## Screening crystals of space group Cm for a chosen band gap

This part of the report searches 11 crystals of space group Cm for one with a band gap of 0.939 eV, within 0.090 eV, and the band gap of each candidate is calculated in turn with PBE in GPAW. All calculations were done on structures that had previously been relaxed with PBEsol.

Each candidate is listed below together with its mean atomic mass, which was known in advance.

<table>
<tr><th>candidate</th><th>mean atomic mass (u)</th></tr>
<tr><td>Zr3Hf2TiN4</td><td>73.45</td></tr>
<tr><td>ScGa2BN4</td><td>31.41</td></tr>
<tr><td>GeSn3Te2Se2</td><td>105.24</td></tr>
<tr><td>Si2Ge3Sn</td><td>65.46</td></tr>
<tr><td>HfIn2SiO7</td><td>49.84</td></tr>
<tr><td>Y2Al3GaN6</td><td>34.38</td></tr>
<tr><td>GaAlAs2</td><td>61.64</td></tr>
<tr><td>Y3ScGa2N6</td><td>44.60</td></tr>
<tr><td>Ga2InP3</td><td>57.86</td></tr>
<tr><td>Cu4I3Cl</td><td>83.79</td></tr>
<tr><td>Al3Ga3As2N4</td><td>41.33</td></tr>
</table>

Since earlier results for crystals of space group Cm show that a higher mean atomic mass generally comes with a smaller band gap, this was used as a guide in the search.

1. The first candidate is ScGa2BN4, whose band gap comes out as 2.160 eV.
2. Since the result is too high, I chose a crystal with a higher mean atomic mass next, namely Ga2InP3 (57.86 u), and it gives 1.178 eV.
3. The last two results give a straight line that reaches the target at a mean atomic mass of roughly 64.30 u, and Si2Ge3Sn, whose mean atomic mass of 65.46 u is nearest among those left, gives 0.000 eV.
4. A straight line through the last two results puts the target at a mean atomic mass of about 59.40 u. Of the remaining candidates, GaAlAs2 comes closest with 61.64 u, and it gives 0.984 eV.

This meets the target of 0.939 eV within the tolerance, so the search ends with this crystal after four runs.